Which of the crystals that contain lanthanum has the wanted density

Which of 14 crystals that contain lanthanum has a density of 15.28 g/cm³, within 0.30 g/cm³? We calculate the density for one candidate at a time, using PET-OMat-S in UPET. We start from what is known. The following table lists the mean atomic mass of each candidate.

| candidate | mean atomic mass (u) |
|---|---|
| Li2La2Si2Pb (Cmc2_1) | 79.30 |
| LaGaNi4 (P-6m2) | 73.90 |
| KLaFeBiO6 (F-43m) | 53.88 |
| LaZnPt2 (P4/mmm) | 148.61 |
| NaLaTaFeO6 (F-43m) | 49.47 |
| La2ScBiO6 (P4/mmm) | 62.77 |
| La2CoRuO6 (P2_1/c) | 53.38 |
| La2Al2I (P6_3/mmc) | 91.74 |
| LaY3O6 (Cm) | 50.16 |
| LaTl3 (Cu3Au type) | 188.01 |
| LaYCo2Si2 (P4mm) | 66.98 |
| LaPd2Ge2 (I4/mmm) | 99.40 |
| LaGdPt4 (F-43m) | 179.41 |
| La2NiSi6 (Amm2) | 56.11 |

For crystals that contain lanthanum, earlier results suggest a pattern. Where the mean atomic mass is higher, the density is mostly higher as well. We let this guide the search.

The search opens with LaPd2Ge2, whose density turns out to be 8.31 g/cm³. We are below the target, so the next crystal should have a higher mean atomic mass. LaGdPt4 fits, with 179.41 u, and gives 15.08 g/cm³. This is within the tolerance of the target, so this crystal is the one we were looking for.